Target: volume per atom of Hf4CN3 (Pmmm) equal to 11.886 Å³ within 0.010 Å³, varying strain along [001] under uniaxial stress. Method PBE, code VASP 6.6.1. There are no runs outside -2.4, -1.2, 0, +1.2 and +2.4 %, so intermediate settings cannot be checked.

At -1.2 % the result is 11.814 Å³. The last value is too low, and stretching a crystal usually gives it more volume. The next setting is therefore 0 %, with a result of 11.887 Å³.

The target was 11.886 Å³, and this result is within the tolerance, which ends the search. If exactly 11.886 Å³ is wanted, interpolating the runs gives roughly -0.02 %.